Screening of crystals of space group Amm2 for a given density

We looked for a density of 7.89 g/cm³, within 0.40 g/cm³, among 11 crystals of space group Amm2. One candidate at a time was calculated with PET-OMat-S in UPET 0.3.1. The mean atomic mass of each candidate is already known and is listed below.

```
candidate	mean atomic mass (u)
Ge3Sn4C	88
CoPd5Ge3	90
TiCo4Ir2W	106
TiWSi2Ge2	72
CoPd5Si2Ge	80
LiMg14Zr	27
HfTa6NbSi8	99
Ca2GeSn	68
Co3Ni3W2	90
Ti2S3O	35
Ga3InSbAs3	84
```

The search is guided by a trend seen in earlier results for crystals of space group Amm2. In these, a higher mean atomic mass is mostly accompanied by a higher density. The first candidate was TiCo4Ir2W, with a density of 13.91 g/cm³. The last result exceeded the target. We therefore moved to a lower mean atomic mass and calculated TiWSi2Ge2 (72 u), obtaining 8.10 g/cm³. It is therefore the crystal that was looked for. The search required two runs.